Calculations with VASP at the vdW-DF-cx level were used to find the thickness of a hydrogen-capped film with (110) faces for which the minimum direct gap of GeSn (zinc blende) lies within 0.07 eV of 0.47 eV. I took the structures from an earlier relaxation with PBEsol. I could run the calculations only at the following settings: 4.3, 6.5, 8.7 and 10.8 Å.

At 6.5 Å, the first calculation yielded 1.14 eV. The value was too high. Since one run alone does not indicate the direction, a second run followed at 4.3 Å, giving 1.79 eV. The last step went the wrong way, so I moved to 8.7 Å, on the other side, which gave 0.74 eV. Since the value moved toward the target but fell short, I went further, to 10.8 Å, and obtained 0.49 eV. Since this value lies within the tolerance, no further runs were needed, and the search took four runs in total.